## Biaxial strain in the (11-20) plane as a handle on the mean nearest-neighbour distance of Cr2O3 (R-3c)

We look for the biaxial strain in the (11-20) plane at which Cr2O3 (R-3c) has a mean nearest-neighbour distance of 1.9392 Å, within 0.0004 Å, using PBEsol in VASP. Runs are possible only at the following settings: -0.5, 0, +0.5 and +1 %.

Our first run is at -0.5 %. It yields 1.9339 Å. Our value is too low. It is known that stretching a crystal usually moves its atoms apart. Following that, we try 0 % and obtain 1.9394 Å. This is within the tolerance, so the search ends here. If we interpolate between the runs, 1.9392 Å itself corresponds to about -0.018 %.